Let's search 10 crystals that contain titanium for one whose longitudinal speed of sound comes to 5.66 km/s, within 0.09 km/s, calculating one candidate at a time with MACE-MPA-0 in MACE 0.3.16. Here is the mean atomic mass of each candidate, which is already known:

| candidate | structure | mean atomic mass (u) |
|---|---|---|
| TiNb2CN2 | I4mm | 46 |
| TiAlCu2 | P4/mmm | 50 |
| ZrTiV2N4 | P2/m | 37 |
| TiSn3Te4S4 | C2/m | 87 |
| Ti3Ni3Si2Ge | P-62m | 50 |
| ZrHfTi4N6 | Cm | 45 |
| HfTiSi2Ge2 | C2 | 71 |
| TiCu2 | P6/mmm | 58 |
| Sr3Ti2SnO9 | P-3m1 | 41 |
| TiWSi2Ge2 | C2 | 72 |

We can lean on earlier results here. For crystals that contain titanium, a higher mean atomic mass mostly comes with a lower longitudinal speed of sound. Starting with TiNb2CN2, we get a longitudinal speed of sound of 8.19 km/s. That is too high, so a crystal with a higher mean atomic mass comes next: TiWSi2Ge2, with a mean atomic mass of 72 u. It gives 6.34 km/s. From a straight line through the last two results, we'd want a mean atomic mass around 82 u. That points to TiSn3Te4S4 (87 u), with a result of 2.88 km/s. So this is where the search ends up after three runs. From the results so far and the rule we used to steer it, the crystal we want should have a mean atomic mass between 72 u and 87 u, with 5.66 km/s as the goal. None of the candidates we haven't tried yet falls inside that range. The closest result was for TiWSi2Ge2, at 6.34 km/s.